The question here is which of 12 crystals that contain cadmium has a band gap of 3.864 eV, within 0.100 eV. We calculate the band gap for one candidate at a time with r2SCAN in Quantum ESPRESSO 7.5. All geometries were relaxed with PBE+D3(BJ) beforehand.

The mean atomic mass is already known for every candidate, as listed below.

```
candidate     structure  mean atomic mass (u)
CdHgBr2Cl2           Pm                  90.6
CdS             WC type                  72.2
CdS           rock salt                  72.2
CdCl2         CdI2 type                  61.1
MgCdCl4            C2/m                  46.4
CaMgCd2Cl8         P2/m                  47.7
CdCl2          fluorite                  61.1
CdCl2              R-3m                  61.1
CdS         zinc blende                  72.2
CdCl2             P-4m2                  61.1
CaCdCl4            C2/m                  49.0
CdS            wurtzite                  72.2
```

In earlier results for crystals that contain cadmium, the crystals with a smaller band gap were mostly the ones with a higher mean atomic mass, so we use the mean atomic mass to guide the search.

Starting with CdS (rock salt), we get 0.591 eV. To bring the value up, we choose a crystal with a lower mean atomic mass, namely MgCdCl4 (46.4 u). The result is 4.434 eV. A straight line through the last two results puts the target at a mean atomic mass of about 50.2 u. Of the candidates left, CaCdCl4 comes nearest (49.0 u), and it gives 4.276 eV. Too high, so the next candidate should have a higher mean atomic mass. We take CdCl2 (CdI2 type) (61.1 u) and get 3.949 eV. So this crystal matches within the tolerance, and the search stops here.